The target is a volume per atom of 22.74 Å³ for Al2InP3 (Cmc2_1), with a tolerance of 0.04 Å³. The setting varied is the biaxial strain in the (001) plane. Each run uses GFN1-xTB in tblite. The set of possible settings was limited to -2.25, -1.5, -0.75 and 0 %.

Run one is at 0 %, with a result of 22.95 Å³. The value obtained so far is too high. Since stretching a crystal usually gives it more volume, the search moves to -0.75 %. This run gives 22.71 Å³. The result falls within the tolerance. In total, the search took two runs. The exact target of 22.74 Å³ would lie at roughly -0.656 %, by interpolation between the runs.